Finding the pressure that gives Si2GeO6 (C222) the wanted density

Using PBE in VASP 6.6.1, we look for the pressure at which the density of Si2GeO6 (C222) equals 2.980 g/cm³ to within 0.020 g/cm³. Keep in mind that calculations are available only at 0, 5, 10 and 20 GPa, so the answer has to be one of these settings.

We start at 10 GPa and obtain 3.025 g/cm³. So far the result is too high. Recall that pressure raises the density. Following that, we try 0 GPa next and obtain 2.785 g/cm³. The results at 0 GPa and 10 GPa lie on either side of the target. A run at 5 GPa, between the two, gives 2.904 g/cm³. Between 5 GPa and 10 GPa there is no further setting to try, and neither of them is within the tolerance of the target, which lies between their results. The best we can report is 10 GPa, giving 3.025 g/cm³. If we draw a straight line between the two results, it crosses 2.980 g/cm³ near 8.1 GPa.